What strain along [111] under uniaxial stress brings the Fermi velocity of ZrN (rock salt) to 10.12 ×10⁵ m/s? We accept anything within 0.02 ×10⁵ m/s and find it with PBEsol calculations in Quantum ESPRESSO. The settings we can run are 0, +1, +2 and +3 %, and those are the only ones available to us.

The first run is at +3 %, and it gives 9.97 ×10⁵ m/s.

Starting at the edge of the available settings gave a value below what we want. Nothing lies past that edge, so the search can only continue inward, with +2 %. That run gives 10.12 ×10⁵ m/s.

Close enough, so no further runs are needed.